## Search over biaxial strain in the (0001) plane for a given strain normal to the plane of SiC (P6_3mc)

This section determines, by PBE+D3 calculations in Quantum ESPRESSO, the biaxial strain in the (0001) plane that brings the strain normal to the plane of SiC (P6_3mc) to -0.51 % with a tolerance of 0.06 %. Calculations can be run only at the following settings: -3, -1.5, +1.5 and +3 %.

Run one is made at -3 % and gives 0.61 %.

It is known that a crystal that is stretched in a plane usually gets thinner across it. With the present value too high, the search therefore moves to -1.5 %, which returns 0.30 %.

A straight line through the last two runs reaches the target at about +2.4 %. The nearest available setting is +3 %, which gives -0.53 %.

With this the target of -0.51 % is met to within tolerance, and no further runs are needed.